Which of 12 crystals that contain oxygen has an elastic constant C11 of 202 GPa, within 20 GPa? The search answers this by calculating one candidate at a time with r2SCAN+rVV10 in VASP 6.6.1. For each candidate, the formation energy is already known from previous calculations. The table collects these values.

| candidate | formation energy (eV/atom) |
|---|---|
| PbAs2O6 (P-31m) | -1.498 |
| Ge3SnO6 (R3) | -1.598 |
| ZrSiO4 (I-4m2) | -3.174 |
| WMoO4 (P-6m2) | -2.091 |
| SnO (P4/nmm) | -1.452 |
| MgPbO2 (P4mm) | -1.942 |
| W3MoO8 (P-6m2) | -2.087 |
| Hf3NbO8 (Pm-3m) | -3.587 |
| ZrGeO4 (I-4m2) | -2.731 |
| NiH2O2 (P-3m1) | -1.147 |
| SnPb3O6 (R3) | -1.417 |
| ZrHfO4 (I-4m2) | -3.858 |

Within crystals that contain oxygen, the elastic constant C11 is mostly lower where the formation energy is higher. This rule from earlier results directs the search.

1. Candidate 1 is PbAs2O6, with an elastic constant C11 of 297 GPa.
2. Too high a value calls for a higher formation energy. The next candidate is NiH2O2, at -1.147 eV/atom. The result is 196 GPa.

The tolerance is met. The search ends after two runs.